Screening crystals of three elements for a target minimum direct gap

Among 10 crystals of three elements, the aim is to find one with a minimum direct gap of 2.5 eV, within 0.1 eV. The minimum direct gap is calculated with MGGAC in VASP 6.6.1, one candidate at a time. The crystal structures were relaxed beforehand with r2SCAN.

For each candidate the mean atomic mass is known in advance, as listed below.

| candidate | mean atomic mass (u) |
|---|---|
| CaIn2O4 (spinel) | 47.67 |
| ZnGeN2 (R-3m) | 41.51 |
| PtSnO4 (P2/m) | 62.96 |
| AgGaS2 (P3m1) | 60.43 |
| In2CdO4 (spinel) | 58.01 |
| AlGa2P3 (I-4m2) | 43.23 |
| TiSnF6 (Fm-3m) | 35.07 |
| LiNbO3 (R3c) | 29.57 |
| Al5InAs6 (P3m1) | 58.27 |
| Al5InSb6 (P3m1) | 81.69 |

For crystals of three elements, the minimum direct gap has mostly decreased as the mean atomic mass increased in earlier results. The choice of the next candidate follows this pattern.

The search starts with Al5InSb6, which gives 1.6 eV.

Since the result is too low, a candidate with a lower mean atomic mass is chosen. PtSnO4 has a mean atomic mass of 62.96 u and gives 0.9 eV.

The rule of thumb fails for PtSnO4, whose result lies further from the target. Other factors besides the mean atomic mass must play a role. The search proceeds. Since the result is too low, a candidate with a lower mean atomic mass is chosen. TiSnF6 has a mean atomic mass of 35.07 u and gives 2.5 eV.

This crystal meets the target of 2.5 eV within the tolerance. Three runs were needed in total.